The question for SrRu2O6 (P-31m) is this: at which biaxial strain in the (11-20) plane does its volume per atom come to 13.53 Å³, within 0.02 Å³? Calculations with r2SCAN in VASP 6.6.1 will tell us. The calculations, however, can be carried out only at -0.75, 0, +0.75 and +1.5 %, so any answer has to come from among these settings.

The search opens with a run at 0 %, which gives 13.65 Å³.

So far the result is too high. Physics tells us that stretching a crystal usually gives it more volume, and following that hint we move to −0.75 %, where the value comes out at 13.54 Å³. That falls within the tolerance, so no further runs are needed, and the search is complete after two runs.